The question was which of 12 crystals that contain sulfur has a minimum direct gap of 0.923 eV, within 0.070 eV. We calculated the minimum direct gap for one candidate at a time with LDA in GPAW 26.7.0. We did not relax the structures again. They had been relaxed earlier with PBEsol.

The mean atomic mass was already known for every candidate and is listed below.

```
candidate        structure  mean atomic mass (u)
Bi4Te3S3                Cm                 131.5
Ag5PS4Cl2             Amm2                  64.1
WMoS6                 P2_1                  59.0
CdS                 P6_3mc                  72.2
Na2S          antifluorite                  26.0
Be3Cd3SeS5            P3m1                  50.3
BaCuSF              P4/nmm                  63.0
Cd5PbSe4S2              Cm                  95.8
Ga2CdS4                I-4                  54.3
Ca3Nb4Pb3S16          C2/m                  62.6
MgS                 P6_3mc                  28.2
Ag5BiS4             Cmc2_1                  87.7
```

For crystals that contain sulfur, earlier results indicated that the minimum direct gap is mostly smaller where the mean atomic mass is higher. The choice was guided by this.

For Na2S, the first candidate, the result was 2.350 eV.

The value was above the target. We moved to a higher mean atomic mass and took CdS (72.2 u), which gave 0.882 eV.

That matched the target of 0.923 eV, and no further crystals were checked.